Using r2SCAN in the unnamed plane-wave code, we look for the share of Zn replaced by Hg at which the lattice parameter a of ZnTe (P6_422) equals 4.295 Å to within 0.020 Å. We can run the calculation at 0, 33.3, 66.7 and 100 %, and at no other setting.

Our starting point is 100 %, which gives 4.605 Å. Because the first run already sat at the end of the range and came out too high, every remaining setting lies on one side of it. We therefore continued with 66.7 % and obtained 4.485 Å. A straight line through the last two runs reaches the target at about 14 %. The nearest available setting is 0 %, which gives 4.299 Å. This meets the target of 4.295 Å within the tolerance, so no further runs are needed.